## Finding the pressure that gives AlAsO3 (R3m) a set change in volume per atom

We look for the pressure that brings the change in volume per atom of AlAsO3 (R3m) to -4.106 %, to within 0.200 %, with PBE calculations run in GPAW 26.7.0. No setting other than 1.5, 3, 4.5 and 6 GPa can be run.

The first run, at 3 GPa, gives -2.837 %.

The value exceeds the target. To find the direction, a second run is made at 1.5 GPa. It gives -1.478 %.

A linear estimate based on the last two runs gives about 4.4 GPa. The closest setting available is 4.5 GPa, with -4.094 %.

That meets the target -4.106 % within the tolerance. Search complete after three runs.